Calculations with PBEsol in GPAW 26.7.0 are used to determine the biaxial strain in the (001) plane at which AlGa2As3 (Imm2) has a minimum direct gap of 0.36 eV, to within 0.04 eV. No settings other than 0, +1.5, +3 and +4.5 % were considered in the runs.

At 0 %, the initial run returns 0.86 eV. A value that is too high at the very end of the range leaves only one direction open. The search accordingly moves to +3 %, where the result is 0.44 eV. That moved toward the target without reaching it. Continuing in the same direction to +4.5 % gives 0.25 eV. No available setting meets the target of 0.36 eV within the tolerance. The results for the neighbouring settings +3 % and +4.5 % bracket it, but both miss. Of the two, +3 % comes closest, giving 0.44 eV, and linear interpolation places the target at roughly +3.6 %.